The search covers 10 crystals that contain chromium. Its aim is a formation energy of −1.50 eV/atom, within 0.10 eV/atom. Each step is one calculation with PBE in the unnamed code.

The table gives the known mean atomic mass for every candidate.

| candidate | structure | mean atomic mass (u) |
|---|---|---|
| Nb4CrCN4 | R3m | 49.2 |
| NbCr2RuC2 | P4mm | 53.7 |
| Cr3InN4 | Pm-3m | 40.9 |
| Cr2NiTe4 | C2/m | 96.2 |
| Na4CrPtF12 | R-3m | 31.5 |
| Cr2F5 | C2/c | 28.4 |
| CrCd2FePt2 | R3m | 120.5 |
| LaCrO3 | Pnma | 47.8 |
| Cr4O5 | Cmcm | 32.0 |
| VCrCd2Pt2 | Cm | 119.7 |

This search draws on earlier results for crystals that contain chromium. In those, the formation energy was mostly higher when the mean atomic mass was higher. The next candidate is chosen accordingly.

1. For CrCd2FePt2, the first candidate, the formation energy is 0.20 eV/atom.
2. This is above the target. The next candidate should have a lower mean atomic mass. The choice is NbCr2RuC2 (53.7 u), which gives 0.03 eV/atom.
3. The value is too high. The search moves to a lower mean atomic mass. For Cr2F5, with 28.4 u, the result is −2.46 eV/atom.
4. If the last two results are joined by a straight line, the target corresponds to a mean atomic mass of roughly 38.2 u. Among those not yet calculated, Cr3InN4 (40.9 u) is nearest, and the result is 0.04 eV/atom.
5. The last two results, joined by a straight line, suggest a mean atomic mass of about 33.2 u. Among those left, Cr4O5 (32.0 u) is closest, and it gives −1.56 eV/atom.

This crystal is the one that was looked for.